Finding the share of Mg replaced by Ba at which MgS (rock salt) reaches a target mean nearest-neighbour distance

The question is at which share of Mg replaced by Ba the mean nearest-neighbour distance of MgS (rock salt) reaches 3.17 Å, within 0.03 Å. This can be answered with calculations using PET-OMAD-S in UPET. The set of settings is fixed at 0, 25, 50, 75 and 100 %, and runs outside that set are not possible.

The first run, at 25 %, gives 2.82 Å. The value is below the target. With only one point the direction is unknown, so I tried 50 % next, which gives 2.96 Å. That moved in the right direction but not far enough. Going further, to 75 %, gives 3.08 Å. Drawing a straight line through the last two points puts the target near 94 %. I used 100 %, the closest available setting, and got 3.17 Å. That is within tolerance of the target, so the search stops here.

Below is a summary of the runs discussed so far, listed in the order they were done.

\begin{tabular}{lr}
\hline
share replaced (\%) & mean nearest-neighbour distance (Å) \\
\hline
25 & 2.82 \\
50 & 2.96 \\
75 & 3.08 \\
100 & 3.17 \\
\hline
\end{tabular}